# Protocol: selecting one of the crystals of space group R-3m by its c-axis lattice thermal conductivity at 300 K

The question is which of 12 crystals of space group R-3m has a c-axis lattice thermal conductivity at 300 K of 4.4 W/(m K), within 0.2 W/(m K). I calculate the c-axis lattice thermal conductivity at 300 K for one candidate at a time with PBEsol in VASP.

Earlier calculations give the following transverse speed of sound for the candidates.

```
candidate  transverse speed of sound (km/s)
GaSb                                   2.28
KYO2                                   3.58
Sc2GaInN4                              4.01
Sr2PI                                  2.17
KYS2                                   3.07
ScAl2InN4                              5.16
RbBiSe2                                1.82
KLaS2                                  2.59
NaYSe2                                 2.43
Mg3Zn2O5                               4.32
Ba2AuClO2                              1.53
RbLuTe2                                1.75
```

I guide the choice by a trend seen in earlier results for crystals of space group R-3m: those with a higher transverse speed of sound mostly have a higher c-axis lattice thermal conductivity at 300 K.

I begin with Mg3Zn2O5 and obtain a c-axis lattice thermal conductivity at 300 K of 6.3 W/(m K). Since the result exceeds the target, I choose Sc2GaInN4, with a lower transverse speed of sound of 4.01 km/s. It yields 4.4 W/(m K). With this crystal the target is met, and I end the search after two runs.